Among 9 crystals of 5 elements, the goal is a band gap of 2.437 eV, within 0.090 eV. Candidates are calculated individually with PW91 using SIESTA. The atomic positions and cell shapes were taken from a prior PBEsol relaxation.

The table below lists the mean atomic mass of each candidate, which is known in advance.

\begin{tabular}{lrr}
\hline
candidate & structure & mean atomic mass (u) \\
\hline
Cs4Li2GaInCl12 & I4/mmm & 58 \\
Sn2Pb2TeSe2S & P4/mmm & 121 \\
RbLiTaNbO6 & R3m & 46 \\
PdPtTeSeS2 & P1 & 95 \\
Na3AgSb4Se7S & Cm & 78 \\
Al4GaInSb2As4 & Cm & 70 \\
Pd3PtTe2Se2S4 & P1 & 88 \\
PdPt3Te2Se2S4 & P1 & 103 \\
BaSrScTaO6 & P4/nmm & 55 \\
\hline
\end{tabular}

Earlier results show that, for crystals of 5 elements, those with a higher mean atomic mass mostly have a smaller band gap. The choice of candidates follows this.

First up is Al4GaInSb2As4, and its band gap is 0.848 eV. Since the result is too low, I moved to a crystal with a lower mean atomic mass, namely RbLiTaNbO6 (46 u), which gives 2.461 eV. This crystal matches the target within tolerance, which ends the search.